This search concerns ScIn3N4 (Pm-3m) and its maximum zone-centre phonon frequency without LO shift. The target is 507.50 cm⁻¹, with a tolerance of 5.00 cm⁻¹. The setting to vary is the biaxial strain in the (001) plane, and the runs use PBE in SIESTA. Calculations are available only at -4.5, -3, -1.5 and 0 %.

At 0 %, the first run gives 471.21 cm⁻¹.

The first run was made at a setting at one end of the range, and its value was too low, so only settings on one side remain. The next run therefore uses -1.5 %, which gives 504.92 cm⁻¹. This value is close enough to 507.50 cm⁻¹. The search ends after two runs.